For 12 crystals that contain indium, the band gap is not yet known. The crystal that reaches 0.798 eV, within 0.090 eV, is located by calculating the candidates successively with AM05 in ABINIT 10.8.3. Before these calculations, the structures were relaxed with a different method, PBEsol. The mean atomic mass is already known for each candidate and is listed below:

| candidate | mean atomic mass (u) |
|---|---|
| InBN2 (P-4m2) | 38 |
| Al3InN4 (I4/mmm) | 31 |
| AlGaInAs3 (P3m1) | 73 |
| InP (zinc blende) | 73 |
| NaInO (P4/mmm) | 51 |
| AlInS2 (Pmn2_1) | 51 |
| YInH6O6 (P-6) | 22 |
| AlGaInP3 (P3m1) | 51 |
| AlIn3N4 (P3m1) | 53 |
| GaInSb2 (R3m) | 107 |
| InPd3 (I4/mmm) | 109 |
| AlIn2Cu3O6 (C2/m) | 45 |

For crystals that contain indium, previous results indicate that the band gap is mostly smaller where the mean atomic mass is higher. The choice of the next candidate is based on this trend.

Starting with GaInSb2, one obtains a band gap of 0.000 eV.

Being too low, this result points to a crystal with a lower mean atomic mass. The choice falls on AlGaInAs3 (73 u), which yields 0.206 eV.

This is too low, so a crystal with a lower mean atomic mass is taken next: NaInO, whose mean atomic mass is 51 u. It gives 0.000 eV.

This runs counter to the guiding tendency: NaInO is further from the target than before. The mean atomic mass accounts for the result only in part, and the search continues. Since the value is too low, Al3InN4 is calculated next, its mean atomic mass (31 u) being lower. The result is 2.235 eV.

A straight line through the last two results places the target at a mean atomic mass of about 44 u. Of the remaining candidates, AlIn2Cu3O6 comes nearest (45 u), and it gives 0.673 eV.

According to a linear estimate, a mean atomic mass of approximately 44 u should meet the target. The nearest of the remaining crystals is InBN2, whose mean atomic mass is 38 u, and the calculation gives 0.859 eV.

The search thus ends with this crystal, whose value matches the target of 0.798 eV within the tolerance.